This page records a search for the biaxial strain in the (100) plane that brings the mean nearest-neighbour distance of Ta3WC2N2 (Cm) to 2.2015 Å (tolerance 0.0020 Å), using PBE in VASP. Runs are possible at -2.4, -1.2, 0, +1.2 and +2.4 % and at no other settings.

The first run, at 0 %, gives 2.2184 Å. The result so far is too high. Since stretching a crystal usually moves its atoms apart, I moved to -1.2 %, which gives 2.2066 Å. I kept going the same way, to -2.4 %, and got 2.1952 Å. The two neighbouring settings -2.4 % and -1.2 % enclose the target of 2.2015 Å, but both results miss it by more than the tolerance. The best I have is -1.2 %, which gives 2.2066 Å. By linear interpolation, the target would sit at about -1.7 %.